The question is at which share of As replaced by Sb the formation energy of Al2AsP (Pm) reaches −0.669 eV/atom, within 0.010 eV/atom. I answered it with PET-MAD-S 1.6 calculations in UPET. Runs are possible only at 0, 33.3, 66.7 and 100 %.

I started at 33.3 %, which gives −0.578 eV/atom. This is above the target, and the direction is not yet known. A second run at 0 % gives −0.671 eV/atom. This meets the target of −0.669 eV/atom within the tolerance, and the search stops after two runs.